**Searching crystals that contain mercury for a target formation energy**

This section looks for a crystal among 10 crystals that contain mercury whose formation energy is −0.59 eV/atom, within 0.03 eV/atom. Candidates are calculated one after another with LDA in GPAW. For each candidate, the table gives the mean atomic mass, which is known beforehand.

\begin{tabular}{lr}
\hline
candidate & mean atomic mass (u) \\
\hline
Mg2HgSeS2 (P3m1) & 65 \\
Ag2HgI4 (P-42m) & 132 \\
TiHg2Se4 (I-4) & 109 \\
CaHg2Sb2 (P-3m1) & 137 \\
Cd2Hg2Te2SeS (Pmm2) & 124 \\
CdHgS2 (P3m1) & 94 \\
AlAgHg2Se4 (I-42m) & 106 \\
Mg3HgSe4 (P-43m) & 74 \\
ZnHg2Te3 (I-4m2) & 142 \\
Zn2HgSeS2 (P3m1) & 79 \\
\hline
\end{tabular}

Earlier results for crystals that contain mercury show that those with a higher mean atomic mass mostly have a higher formation energy. This guides the choice of candidates.

Starting with Mg2HgSeS2, the calculation gives −1.04 eV/atom. Since the value is below the target, a candidate with a higher mean atomic mass is chosen: AlAgHg2Se4, at 106 u. Its result is −0.39 eV/atom. A linear estimate from the last two results gives a mean atomic mass of about 93 u. With 94 u, CdHgS2 is the closest of the remaining crystals, and it yields −0.48 eV/atom. Following a straight line through the previous two results, a mean atomic mass of about 79 u should hit the target. The candidate nearest to that is Zn2HgSeS2 (79 u), giving −0.59 eV/atom. This crystal is the one that was looked for, found after four runs.